Which of 12 crystals with the cubic perovskite structure gives a maximum zone-centre phonon frequency without LO shift of 299.3 cm⁻¹? We accept results within 10.0 cm⁻¹. Calculations use LDA in GPAW, one candidate at a time. Earlier calculations cover the bulk modulus of each candidate. The values are collected in this table.

| candidate | bulk modulus (GPa) |
|---|---|
| YAlRh3 | 143 |
| SrTiO3 | 201 |
| BaTiO3 | 195 |
| HfSnO3 | 192 |
| PbTiO3 | 206 |
| BaPbO3 | 132 |
| BaZrO3 | 175 |
| CsCaCl3 | 33 |
| RbPbI3 | 20 |
| CaTlCl3 | 35 |
| RbCaCl3 | 33 |
| SrHfO3 | 188 |

The choice is guided by earlier results for crystals with the cubic perovskite structure. They show that a higher bulk modulus mostly comes with a higher maximum zone-centre phonon frequency without LO shift.

The search begins with BaTiO3, which gives 477.8 cm⁻¹. This is too high. So we pick a crystal with a lower bulk modulus: BaPbO3, at 132 GPa. It gives 589.3 cm⁻¹. The result for BaPbO3 does not follow the trend. The bulk modulus is not the only thing that counts. Since the value is too high, we look for a lower bulk modulus. RbPbI3 has 20 GPa. It gives 103.6 cm⁻¹. Too low. We move to a higher bulk modulus and try CaTlCl3 (35 GPa). The result is 334.7 cm⁻¹. Above target. The next choice is CsCaCl3, with a lower bulk modulus of 33 GPa. Its result is 303.5 cm⁻¹. This is the crystal the search was after. It took five runs to find it.